For CdTe (zinc blende), the biaxial strain in the (001) plane is varied until the mean nearest-neighbour distance reaches 2.824 Å within 0.001 Å, with each run calculated by PBEsol in Quantum ESPRESSO. The choice is limited to -2, -1, 0, +1 and +2 %, because runs were possible only at these settings.

The first run, at −2 %, gives 2.799 Å.

Up to this point the value was too low. It is known that stretching a crystal usually moves its atoms apart, so the search moved to −1 % and obtained 2.805 Å.

A linear estimate from the last two runs puts the target at about +2.2 %, so the next run is at +2 %, the nearest setting available. It gives 2.824 Å.

The difference from the target is within the tolerance, and the search was complete after three runs.